Question: which pressure gives ScAl2Ga2N5 (R3m) a band gap of 3.067 eV, within 0.010 eV? It is answered by runs with SCAN in VASP. Only the following settings are available: 0, 2.5, 5 and 10 GPa.

Run one is made at 10 GPa and gives 3.179 eV. Result of the first run: too high, at an extreme setting. That leaves the settings on one side only. Next: 5 GPa, which gives 3.143 eV. The value moved toward the target without reaching it. Going further, to 0 GPa, gives 2.973 eV. The straight line through the last two points meets the target near 2.8 GPa. Next, then, is 2.5 GPa, with 3.063 eV. The search therefore ends here, after four runs, with a result close enough to 3.067 eV.